At what share of P replaced by N would the longitudinal speed of sound of AlGa5As3P3 (Pm) reach 5.39 km/s, within 0.02 km/s? Calculations with PET-MAD-S 1.6 in UPET were used to find out. Only a fixed set of settings was available for the simulations: 0, 33.3, 66.7 and 100 %.

The search began at 100 %, which gave 5.79 km/s.
The first run had used the setting at one end of the range, and its value came out too high. That left only settings on one side, so the next run used 33.3 %, which gave 5.45 km/s.
That step went the right way but not far enough, so the next run was at 0 %, further on. It gave 5.40 km/s.
With that, the target of 5.39 km/s was met, and the search stopped.